### Searching films with (11-20) faces that contain arsenic for a given electron affinity

Here's a search through 8 films with (11-20) faces that contain arsenic for an electron affinity of 3.552 eV (tolerance 0.040 eV). Each electron affinity is an r2SCAN calculation in GPAW 26.7.0, done one candidate at a time.

Here is the band gap for each candidate, taken from earlier calculations:

| candidate | crystal structure | film | band gap (eV) |
|---|---|---|---|
| Ga2AsP(11-20) | R3m | 8.0 Å | 1.4 |
| AlInAs2(11-20) | P3m1 | 4.1 Å | 2.2 |
| Ga3AlAs4(11-20) | P3m1 | 6.0 Å | 1.2 |
| Al3AsPN(11-20) | P3m1 | 7.3 Å | 1.7 |
| Al2InAs3(11-20) | P3m1 | 6.2 Å | 0.8 |
| Al3SbAs2(11-20) | P3m1 | 10.3 Å | 0.9 |
| PdAs2O6(11-20) | P-31m | 9.8 Å | 0.4 |
| AlGaInAs3(11-20) | P3m1 | 8.2 Å | 1.5 |

Looking at earlier results for films with (11-20) faces that contain arsenic, those with a larger band gap tend to have a smaller electron affinity. I used that to pick candidates.

1. Starting with PdAs2O6(11-20), the calculated electron affinity is 6.346 eV.
2. Too high. Moving to a larger band gap, the next candidate is AlInAs2(11-20) (2.2 eV), which gives 3.564 eV.

This one meets the target of 3.552 eV, so the search ends here after two runs.